**Searching crystals that contain barium for a chosen maximum zone-centre phonon frequency without LO shift**

Among 12 crystals that contain barium, one with a maximum zone-centre phonon frequency without LO shift of 582 cm⁻¹ is sought. The tolerance is 20 cm⁻¹. Calculations run one by one with MACE and MACE-MPA-0. The following table shows the volume per atom for each candidate. The values come from earlier calculations.

| candidate | volume per atom (Å³) |
|---|---|
| Ba3Ti2SnO9 (Amm2) | 13.65 |
| Ba4TeSe3 (Pm-3m) | 38.96 |
| Ba2ScNbSe6 (Fm-3m) | 28.13 |
| Ba2TaAsO6 (P4/mmm) | 14.64 |
| Ba8P4H2O (I4/mmm) | 30.24 |
| BaCa2P2 (Cmc2_1) | 29.07 |
| Ba2Si3 (Imm2) | 30.28 |
| BaSrRhO4 (I4mm) | 15.12 |
| BaCa3O4 (C2/m) | 16.14 |
| BaSrZr2O6 (P4/mmm) | 15.09 |
| BaPbO2 (P4/mmm) | 20.05 |
| Ba2TiRuO6 (Amm2) | 13.41 |

Among crystals that contain barium, a larger volume per atom mostly goes with a lower maximum zone-centre phonon frequency without LO shift. This rule comes from earlier results. It is used to pick the next candidate.

For Ba4TeSe3, the first candidate, the maximum zone-centre phonon frequency without LO shift is 122 cm⁻¹. The target is higher. Hence Ba2ScNbSe6 is tried, whose volume per atom is smaller at 28.13 Å³. Its value is 235 cm⁻¹. The result falls short. Next comes BaCa3O4, with a smaller volume per atom of 16.14 Å³. The calculation gives 443 cm⁻¹. The value is too low. The search moves to a smaller volume per atom. For Ba2TiRuO6, with 13.41 Å³, the result is 576 cm⁻¹. With this result the search is complete after four runs. This crystal is the answer.